In this example we had 16 crystals that contain indium and wanted to find one with a band gap of 1.4 eV, within 0.1 eV. We calculated the band gap with PBEsol+D3(BJ) in SIESTA, one candidate at a time.

The formation energy of each candidate was already known from earlier calculations. We listed these values in the table below.

| candidate | structure | formation energy (eV/atom) |
|---|---|---|
| In2Ge2O7 | C2/m | -1.7267 |
| Al3GaIn2N6 | Cm | -1.0089 |
| In4BiSbP2 | Pmm2 | 0.0248 |
| GaIn4As5 | Imm2 | -0.1715 |
| In5Sb2As3 | Cm | -0.0797 |
| ZnIn2S4 | spinel | -0.7472 |
| In5As2P3 | R3m | -0.1427 |
| Ga2InN3 | Cm | -0.5916 |
| In2SiGeO7 | Cm | -2.0568 |
| In4Se3S | P3m1 | -0.4964 |
| GaIn4Sb5 | Imm2 | -0.0082 |
| GaInSb2 | P3m1 | -0.0069 |
| GaInP2 | P3m1 | -0.2038 |
| Al3In2Sb2As3 | Cm | -0.1553 |
| CsInF3 | Fm-3m | -2.6626 |
| In3AsPN | Imm2 | -0.0334 |

We used a trend seen in earlier results for crystals that contain indium: those with a higher formation energy mostly had a smaller band gap. This guided which candidate we picked.

The search started with In2SiGeO7. The calculation gave 2.3 eV. The last value was too high, so we looked for a higher formation energy. With -1.0089 eV/atom, Al3GaIn2N6 fit, and it gave 1.6 eV. The last two results defined a straight line, which met the target at a formation energy of about -0.7095 eV/atom. We chose ZnIn2S4 (-0.7472 eV/atom) as the closest match and obtained 1.4 eV. This crystal met the target of 1.4 eV within the tolerance, so we stopped.